I look for the biaxial strain in the (010) plane at which the in-plane stress of KLaSn2O6 (Amm2) comes to -6.4 GPa, within 0.5 GPa, using PET-OMat-S in UPET. My calculations cover -2, -1, +1 and +2 % and nothing else.

I start at -1 %, which gives -2.9 GPa. The last result was too high. Since more stretching needs more tensile stress, the target lies toward -2 %, and that run gave -6.1 GPa. With -6.1 GPa at -2 %, the search ends after two runs.